The task is to find, among 9 films with (10-10) faces, a crystal with a surface energy of 2.3 J/m², within 0.1 J/m². Candidates are calculated one at a time with MACE-MPA-0 in MACE 0.3.16.

Earlier calculations give the following values of mean nearest-neighbour distance for the candidates.

```
candidate       crystal structure    film  mean nearest-neighbour distance (Å)
CrPtSb2(10-10)              P-3m1  10.7 Å                               2.7334
GaN(10-10)               wurtzite   5.5 Å                               1.8581
CoPd(10-10)                  R-3m   4.6 Å                               2.4489
MnBi(10-10)             NiAs type   3.7 Å                               2.8508
Sc2InN3(10-10)              P-3m1  11.1 Å                               2.1381
ZrHfC2(10-10)                R-3m   4.7 Å                               2.1366
TaVC2(10-10)                 R-3m   5.3 Å                               1.9920
Zr2HfN3(10-10)              P-3m1   5.6 Å                               2.1116
MgAlAu2(10-10)           P6_3/mmc   7.6 Å                               2.6560
```

As a guide, earlier data on films with (10-10) faces show that the surface energy is mostly lower for those whose mean nearest-neighbour distance is larger.

1. The first candidate is CoPd(10-10), with a calculated surface energy of 1.6 J/m².
2. The value lies below the target, so Sc2InN3(10-10), whose mean nearest-neighbour distance is smaller at 2.1381 Å, is calculated next. It gives 2.3 J/m².

The search ends here, since this crystal meets the target within the tolerance.